For Zr3HfSe8 (P-43m), we search for the pressure that gives a volume per atom of 22.595 Å³ within 0.020 Å³, calculating each setting with LDA in VASP. Keep in mind that calculations are available only at 0, 0.5, 1 and 2 GPa, so the answer has to be one of these settings.

The first run, at 0 GPa, gives 22.715 Å³. So far the result is too high. Recall that pressure lowers the volume per atom. Following that, we try 1 GPa next and obtain 22.483 Å³.

Drawing a straight line through the last two results, we expect the target at about 0.52 GPa. The nearest setting we can use is 0.5 GPa, and it gives 22.598 Å³. This is within the tolerance, so the search stops here.